Calculations with UPET 0.3.1 at the PET-MAD-S 1.6 level were used to find the biaxial strain in the (0001) plane for which the mean nearest-neighbour distance of KTlBr2 (P-3m1) lies within 0.001 Å of 3.318 Å. Only a fixed set of settings could be run, namely -0.5, 0, +0.5 and +1 %.

At −0.5 %, the first calculation yielded 3.313 Å. It is known that stretching a crystal usually moves its atoms apart. Because the current value was too low, this pointed to 0 % as the next setting, and the run there gave 3.318 Å. This falls within the tolerance, and the search was complete.